We look for the thickness of a film with (010) faces that brings the ionisation energy of GaAlAs2 (Cm) to 5.204 eV, allowing a tolerance of 0.005 eV. The calculations use PBEsol in VASP. Calculations are available only at 4, 6, 8 and 10.1 Å, so the answer has to be one of these settings.

A first calculation at 4 Å yields 5.448 eV. The first run used a setting at the end of the available range, and its result was too high. Only settings on one side therefore remain, and the next to try is 6 Å, which gives 5.201 eV. With 5.201 eV at 6 Å, the target of 5.204 eV is met, after two runs.